Screening films that contain copper by surface energy

We searched 9 films that contain copper for one with a surface energy of 0.67 J/m², within 0.03 J/m², computing the surface energy of each candidate in turn with r2SCAN+D4 in the unnamed plane-wave code.

From earlier calculations, the candidates have the following values of mean nearest-neighbour distance.

```
candidate	crystal structure	film	mean nearest-neighbour distance (Å)
GaCuO2(11-20)	R-3m	7.4 Å	1.855
LaCuO2(10-10)	R-3m	7.8 Å	1.894
Li4CuAgSb2(11-20)	R3m	6.9 Å	2.604
In2CuAsSe2(100)	I-4m2	8.4 Å	2.499
Al3Cu2(11-20)	P-3m1	6.1 Å	2.471
Ba2Cu2O3(100)	C2/m	19.4 Å	1.981
CaCu2S2(11-20)	P-3m1	7.7 Å	2.364
Cu2SiS3(110)	Cmc2_1	10.9 Å	2.145
SrCu2O3(100)	Pmmn	4.0 Å	1.933
```

Since films that contain copper with a larger mean nearest-neighbour distance have mostly shown a lower surface energy in earlier results, the candidates are chosen with this in mind. We started with CaCu2S2(11-20), which gives 0.79 J/m². The result exceeds the target, so the next choice was Al3Cu2(11-20), with its larger mean nearest-neighbour distance of 2.471 Å. It gives 1.30 J/m². With Al3Cu2(11-20) the value moved the wrong way, so the mean nearest-neighbour distance is not the only factor at work, and we carried on with the remaining candidates. Since the result is too high, we chose Li4CuAgSb2(11-20), whose mean nearest-neighbour distance is larger at 2.604 Å, and obtained 0.66 J/m². The result falls within the tolerance, so this is the crystal the search was looking for.